# The electronic permittivity of Pd3P2S8 (P-3m1) as a function of strain along [1-100] under uniaxial stress

Using PBE+D3(BJ) in VASP 6.6.1, we search for the strain along [1-100] under uniaxial stress that gives Pd3P2S8 (P-3m1) an electronic permittivity of 7.32, within 0.01. The settings available for the runs were -3, -1.5, 0, +1.5 and +3 %, and no others.

Starting with +1.5 %, we get 7.19. This is too low, but a single point does not show the direction, so we make a second run at -1.5 %. The result is 7.30.

Still short of the target after a step in the right direction, we move on to -3 % and get 7.36. Neither -3 % nor -1.5 % brings the result within the tolerance, although the target of 7.32 lies between the two, and no setting sits between them. The best we can do is -1.5 %, which gives 7.30. Drawing a straight line between the two results, the target would be reached at about -2.0 %.